# A search among crystals that contain oxygen for a chosen longitudinal speed of sound

I sought, among 9 crystals that contain oxygen, a crystal with a longitudinal speed of sound of 3.28 km/s within 0.10 km/s. The longitudinal speed of sound was computed with MACE-MPA-0 in MACE 0.3.16, one candidate at a time. The table below gives the mean atomic mass of every candidate, which was known before the search began.

| candidate | mean atomic mass (u) |
|---|---|
| EuO (rock salt) | 84.0 |
| Ti5V3O16 (P1) | 27.0 |
| Ba3LaTaAl3O12 (Amm2) | 50.2 |
| Y2HfSiO7 (Cm) | 45.1 |
| Sr2LiReO6 (Fm-3m) | 46.4 |
| YInCu2O4 (P-3m1) | 49.4 |
| ZrTiPb2O6 (Amm2) | 64.9 |
| Zn2AgBiO4 (Pmc2_1) | 64.0 |
| Eu2TeO (R-3m) | 111.9 |

To choose among the candidates, I rely on a trend seen in earlier results for crystals that contain oxygen: where the mean atomic mass is higher, the longitudinal speed of sound is mostly lower. The first candidate is Ti5V3O16, with a longitudinal speed of sound of 8.10 km/s. The result is above the target. Moving to a higher mean atomic mass, I took Eu2TeO, at 111.9 u, which gives 3.33 km/s. The search is over: this is the crystal that meets the target of 3.28 km/s.